Which of 15 crystals that contain silicon has a maximum zone-centre phonon frequency without LO shift of 663 cm⁻¹, within 30 cm⁻¹? Candidates are calculated one by one with MACE-MPA-0 in MACE.

For all candidates, the mean atomic mass is available beforehand:

| candidate | structure | mean atomic mass (u) |
|---|---|---|
| HfTaSi4 | P2/c | 79 |
| Si4Ge7Sn | Cm | 62 |
| Zr2Ni2SiGe | Pmn2_1 | 67 |
| Ni5Pd3Si8 | Pm | 52 |
| Fe3Ir6Si2Ge | P-3m1 | 121 |
| Si2GeSnTe8 | P3 | 106 |
| ZrTaCo4Si4 | C2/m | 62 |
| Pt8SiGe3 | P-6m2 | 151 |
| Zr3Si3N8 | R3 | 34 |
| Ti2Ta2Si3Ge | Pmm2 | 77 |
| Mg3Si2GeN6 | P31m | 24 |
| MgIn2SiO6 | P-6m2 | 38 |
| Cd4SiGeO8 | P2/m | 48 |
| Ba6SiTeN2 | P-6m2 | 101 |
| PtIrRu2Si4 | Pm | 88 |

The choice rests on earlier results for crystals that contain silicon. There, the maximum zone-centre phonon frequency without LO shift is mostly lower where the mean atomic mass is higher.

A first run on Zr3Si3N8 returns a maximum zone-centre phonon frequency without LO shift of 696 cm⁻¹. The last result is above the target, so the search moves to a higher mean atomic mass. Cd4SiGeO8, with 48 u, gives 682 cm⁻¹. The search ends here, after two runs. This crystal is the one sought.